The question was which of 10 crystals of space group P-6m2 that contain oxygen would reach a maximum zone-centre phonon frequency without LO shift of 713 cm⁻¹, to within 20 cm⁻¹. To answer it, the maximum zone-centre phonon frequency without LO shift was calculated for one candidate after another with MACE-MPA-0, using MACE.

The table below lists the mean nearest-neighbour distance of each candidate, taken from earlier calculations.

| candidate | mean nearest-neighbour distance (Å) |
|---|---|
| Ti4AlInO2 | 2.3083 |
| HfIn2CdO6 | 2.0892 |
| ScTaCO | 2.2287 |
| Li6CO | 2.1526 |
| ZnAl2SnO6 | 1.9677 |
| MgSc2PbO6 | 2.0564 |
| Na6CO | 2.6083 |
| K6CO | 2.8850 |
| ZnGa2GeO6 | 1.9047 |
| MgIn2GeO6 | 1.9892 |

Earlier results for crystals of space group P-6m2 that contain oxygen showed that those with a larger mean nearest-neighbour distance mostly had a lower maximum zone-centre phonon frequency without LO shift, and this was used to guide the choice of candidates.

The first candidate was ZnAl2SnO6, with a calculated maximum zone-centre phonon frequency without LO shift of 804 cm⁻¹. Since the result was above the target, I moved to a larger mean nearest-neighbour distance and took HfIn2CdO6 (2.0892 Å). This gave 606 cm⁻¹. The last two results, joined by a straight line, pointed to a mean nearest-neighbour distance of about 2.0235 Å. The next candidate was therefore MgSc2PbO6, with 2.0564 Å, and it gave 620 cm⁻¹. The value was too low. The next candidate therefore had a smaller mean nearest-neighbour distance: MgIn2GeO6, with 1.9892 Å, which gave 731 cm⁻¹. Since this was close enough to 713 cm⁻¹, this crystal was the one looked for and the search ended after four runs.